**Required share of As replaced by P for a target volume per atom in CdAs2 (I4_122)**

Task: find the share of As replaced by P at which the volume per atom of CdAs2 (I4_122) reaches 23.00 Å³, within 0.10 Å³. Calculations use LDA in CP2K 2026.2. The calculations cover 0, 25, 50, 75 and 100 %. No other settings are available.

We begin at 75 % and get 21.94 Å³.

Too low, and one point cannot show the trend. Second run at 100 %: 21.33 Å³.

A straight line through the last two runs reaches the target at about 32 %. The nearest available setting is 25 %. It gives 23.32 Å³.

The target lies between the results at 25 % and 75 %. Next is 50 %, between them. It gives 22.62 Å³.

The target 23.00 Å³ sits between the results for 25 % and 50 %. These settings are neighbours, and no setting lies between them. Neither result is within the tolerance. Best result: 23.32 Å³, from 25 %. Estimated crossing point on a straight line: about 36 %.